At which share of Na replaced by Li does the longitudinal speed of sound of NaBr (rock salt) come to 3.73 km/s, within 0.02 km/s? Calculations with PBEsol in VASP answer this. Only the settings 0, 25, 75 and 100 % are available for this search.

At 100 %, the first calculation gives 3.87 km/s. The first result, from a setting at the end of the range, lies above the target. The remaining settings all lie on one side, and the search picks 25 % from them. This run returns 3.50 km/s. By a linear estimate from the last two runs, the target lies at about 72 %. At the nearest setting, 75 %, the result is 3.74 km/s. With this result inside the tolerance, the search concludes after three runs.